It was to be determined at which pressure the lattice parameter a of Li2Cd2AsN (R3m) comes to 4.03 Å within 0.01 Å. Calculations were performed with SIESTA 5.4.2 at the PBE level. The accessible settings are restricted to 0, 5, 10 and 15 GPa, and no runs are possible at any other value.

The search was started at 0 GPa. The result was 4.22 Å. A value that is too high has been obtained up to this point. Since pressure usually shortens the lattice parameters, the setting 5 GPa is selected next, and the result is 4.11 Å. A linear estimate from the two most recent runs gives about 8.6 GPa. Since 10 GPa is the nearest available setting, it was used. The result was 4.03 Å. The target of 4.03 Å is thus met within the tolerance, and the search is ended after three runs.